Calculations at the PBEsol level in VASP were used to locate the biaxial strain in the (110) plane at which Mg2GeO4 (spinel) attains a mean nearest-neighbour distance of 1.874 Å, to within 0.001 Å. Runs can be carried out only at -1, 0, +1 and +2 %, with no intermediate settings.

The first run, at 0 %, gives 1.868 Å.

It is known that stretching a crystal usually moves its atoms apart. As the value reached so far is too low, the search moves to the side this points to, where +2 % gives 1.880 Å.

From a straight line through the last two points, the target should lie at roughly +1.0 %. The run at +1 %, the nearest setting available, yields 1.874 Å.

This agrees with the target of 1.874 Å within the tolerance, and the search therefore ends here.